### A search of films that contain platinum for a specified density of states near the Fermi level

Using r2SCAN in the unnamed plane-wave code, we compute the density of states near the Fermi level of 14 films that contain platinum one by one until a candidate reaches 0.353 states/eV per atom within 0.020 states/eV per atom.

We list the mean nearest-neighbour distance of all candidates, taken from earlier calculations, in the table below.

```
candidate             crystal structure                    film  mean nearest-neighbour distance (Å)
Pt6Si3GeSn2(100)                      –  8 Å, Sn at the surface                                2.467
InPt3(311)                   Cu3Au type                   3.6 Å                                2.651
NiPtGe2(010)                     Pmn2_1                  11.2 Å                                2.419
SrPt2Si(11-20)                   P6_222                   7.2 Å                                2.486
CoNi2PtSi6Ge2(11-20)                  –  8 Å, Pt at the surface                                2.344
Ni4PdPt2(11-20)                     R3m                   4.0 Å                                2.450
Al6Ni2CuPt(11-20)                  P3m1                   8.2 Å                                2.419
Ga3Pt2(0001)                      P-3m1                  21.0 Å                                2.542
PdPtSiGe(010)                    Pmc2_1                  18.3 Å                                2.445
Pd5PtSi3(010)                      Amm2                  22.2 Å                                2.427
AgPtBi2(10-10)                    P-3m1                   7.7 Å                                2.789
ThPt2Si2(100)                    P4/nmm                   8.5 Å                                2.545
AuPtSn8(010)                       C222                  11.8 Å                                2.780
Al5Ni2PtRu2(110)                 P4/mmm                   6.4 Å                                2.486
```

The choice follows a trend from earlier results: among films that contain platinum, a larger mean nearest-neighbour distance mostly comes with a higher density of states near the Fermi level.

The first candidate is AgPtBi2(10-10), whose density of states near the Fermi level comes out at 0.398 states/eV per atom. This is too high, so we turn to a crystal with a smaller mean nearest-neighbour distance: AuPtSn8(010), with a mean nearest-neighbour distance of 2.780 Å, gives 0.436 states/eV per atom. Against expectation, the result for AuPtSn8(010) is further from the target, so the mean nearest-neighbour distance gives only partial guidance. We keep searching. Since the result is too high, the next candidate has a smaller mean nearest-neighbour distance. InPt3(311) (2.651 Å) gives 0.663 states/eV per atom. The result for InPt3(311) moves away from the target, against the rule of thumb, so the mean nearest-neighbour distance is not all that counts. We continue the search. To bring the value down, we move to Al6Ni2CuPt(11-20), which has a smaller mean nearest-neighbour distance (2.419 Å). Its result is 0.364 states/eV per atom. This crystal fulfils the criterion, which concludes the search.